This search determines the pressure that brings the volume per atom of Zr (hcp) to 23.066 Å³, within 0.070 Å³. Calculations use r2SCAN and are performed in the unnamed code. Runs are available only at the following settings: 0, 2, 4 and 6 GPa.

Starting at 4 GPa, the result is 22.598 Å³. The current result is too low. It is known that pressure lowers the volume per atom. Accordingly, 0 GPa is chosen next. Result: 23.507 Å³. Assuming a linear dependence between the last two runs gives 1.9 GPa. The closest setting available, 2 GPa, yields 23.034 Å³. The search is terminated: the tolerance is satisfied after three runs.